Here is the search for a maximum zone-centre phonon frequency without LO shift of 195.0 cm⁻¹, within 20.0 cm⁻¹, among 13 crystals of space group P3m1. Each candidate was calculated in turn with PET-OMat-S in UPET.

For guidance I had the mean atomic mass of all candidates already, as in this table.

<table>
<tr><th>candidate</th><th>mean atomic mass (u)</th></tr>
<tr><td>GaInBP3</td><td>48</td></tr>
<tr><td>TaRuW</td><td>155</td></tr>
<tr><td>MgZn2Pb3Te6</td><td>129</td></tr>
<tr><td>TiCo8Mo3</td><td>67</td></tr>
<tr><td>ZrHfN2</td><td>74</td></tr>
<tr><td>HfTaAlN3</td><td>71</td></tr>
<tr><td>NiPtRu2</td><td>114</td></tr>
<tr><td>WGeC2</td><td>70</td></tr>
<tr><td>YAlBN3</td><td>28</td></tr>
<tr><td>Al5GaSb3As3</td><td>66</td></tr>
<tr><td>Ni2AuPtSi2</td><td>94</td></tr>
<tr><td>Mg3Cd3SeS5</td><td>54</td></tr>
<tr><td>Ba3SiSe</td><td>104</td></tr>
</table>

For crystals of space group P3m1, previous results suggest that the mean atomic mass and the maximum zone-centre phonon frequency without LO shift mostly move in opposite directions. Candidates with a higher mean atomic mass should therefore have a lower maximum zone-centre phonon frequency without LO shift, and I chose on that basis. YAlBN3 came first and gave 1172.7 cm⁻¹. To bring the value down, I chose TaRuW, with a higher mean atomic mass of 155 u, and it gave 187.0 cm⁻¹. This one fits, and the search ended after two runs.